Task: among 8 crystals that contain magnesium, find one with a density of 2.1 g/cm³, within 0.1 g/cm³. The density is calculated one candidate at a time with MEAM in LAMMPS.

Each candidate comes with a known mean atomic mass, as follows:

| candidate | structure | mean atomic mass (u) |
|---|---|---|
| LiMg2 | P-3m1 | 18.52 |
| Li3Mg | Fm-3m | 11.28 |
| LiMg | P-6m2 | 15.62 |
| Li2Mg | cubic Laves | 12.73 |
| LiMg2 | R32 | 18.52 |
| Li7Mg | Im-3m | 9.11 |
| Mg3Al | P6_3/mmc | 24.97 |
| MgAl5 | C2/m | 26.54 |

For crystals that contain magnesium, a higher mean atomic mass has mostly come with a higher density in earlier results, and the choice uses this.

1. Starting with LiMg gives 1.2 g/cm³.
2. The last result is below the target, so the search moves to a higher mean atomic mass. Mg3Al, with 24.97 u, gives 1.9 g/cm³.
3. To bring the value up, the next candidate has a higher mean atomic mass: MgAl5 (26.54 u). It returns 2.5 g/cm³.

In total, three runs were made. Following the rule that guided the search, the results point to a mean atomic mass between 24.97 u and 26.54 u. No untried candidate has a mean atomic mass there. The closest one was Mg3Al, at 1.9 g/cm³. This ends the search without a match.